Candidates are drawn from 17 crystals that contain niobium, and for each in turn the density is calculated with r2SCAN in the unnamed plane-wave code. The aim is a value of 6.322 g/cm³, within 0.200 g/cm³.

The candidates and their known mean atomic masses are listed here.

| candidate | structure | mean atomic mass (u) |
|---|---|---|
| TaNbC2 | Imma | 74 |
| NbCo3Ru3Mo | Pm | 84 |
| Li2NbBiO6 | R-3 | 41 |
| TaNbSi4 | F222 | 64 |
| Nb2PtIrW2Mo2 | P1 | 142 |
| NbSn2 | Fddd | 110 |
| TaNbTe5Se3 | P1 | 115 |
| Nb2V2Si4As3P | I4mm | 55 |
| Nb3SnPb2O9 | P-3m1 | 64 |
| Nb3GeO8 | P4/mmm | 40 |
| Nb6PbS16 | Amm2 | 56 |
| TiNbAlMo | F-43m | 66 |
| Nb4V2C3 | P-3m1 | 57 |
| NbVCN | R3m | 42 |
| LaYNb2O8 | C2 | 45 |
| Ti3NbN4 | Pmmm | 37 |
| ZrTa2NbSi8 | Amm2 | 64 |

In earlier results for crystals that contain niobium, those with a higher mean atomic mass have mostly shown a higher density. The search makes use of this.

TaNbC2 is taken first. Its density is 11.057 g/cm³. The result exceeds the target. The next candidate is therefore Ti3NbN4, whose mean atomic mass is lower at 37 u, and it yields 6.186 g/cm³. The result falls within the tolerance of the target, so this is the crystal being sought.